On the choice of share of In replaced by Mg that gives In3Sn (Cmmm) a desired density

For In3Sn (Cmmm), the aim is to find the share of In replaced by Mg at which the density comes to 5.9 g/cm³ within 0.2 g/cm³. Calculations with PBE, carried out in VASP 6.6.1, settle the matter. The search is confined to the settings 0, 33.3, 66.7 and 100 %, since these are the only ones at which a run can be made.

The search opens with a run at 0 %, which gives 7.0 g/cm³.

The search began at an end of the available settings, where the result proved too high. With every remaining option on the opposite side, the natural next step was 33.3 %, and it produced 6.0 g/cm³.

This meets the target 5.9 g/cm³ within the tolerance, which concludes the search after two runs.